We want to know the pressure for which the lattice parameter a of Pb3Te2Se (P-3m1) comes to 4.491 Å within 0.005 Å. Calculations with PBE, carried out in Quantum ESPRESSO 7.5, will tell us. The set of possible settings is fixed: runs can be made at 0, 1, 2 and 3 GPa, but not at any other value.

We begin with a run at 0 GPa, which gives 4.557 Å.
Since the value is too high and pressure usually shortens the lattice parameters, there is no need to test settings on the other side. The next run, at 2 GPa, produces 4.491 Å.
This meets the target of 4.491 Å within the tolerance, and the search is complete.